The task is to find, among 9 crystals of space group I4_1/amd, one with a formation energy of −0.9332 eV/atom, within 0.0700 eV/atom. Candidates are calculated one after another with PBEsol in GPAW 26.7.0.

For each candidate, the mean nearest-neighbour distance is available from earlier calculations:

```
candidate	mean nearest-neighbour distance (Å)
Ta2CN	2.172
ZrHfC2	2.314
Bi2Se	2.934
CsReO4	1.952
InPO4	1.668
Ti2N	2.034
NaBiS2	2.799
VW	2.656
FeCo	2.452
```

We can use a trend from earlier results for crystals of space group I4_1/amd: those with a larger mean nearest-neighbour distance mostly show a higher formation energy.

The search begins with CsReO4, for which the formation energy is −1.9315 eV/atom. This is too low, so we move to a crystal with a larger mean nearest-neighbour distance: VW, with 2.656 Å. It gives −0.0587 eV/atom. A linear estimate from the last two results places the target near a mean nearest-neighbour distance of 2.327 Å. The nearest remaining candidate is ZrHfC2 (2.314 Å), which yields −0.9712 eV/atom. That is within the tolerance, so the search ends with this crystal.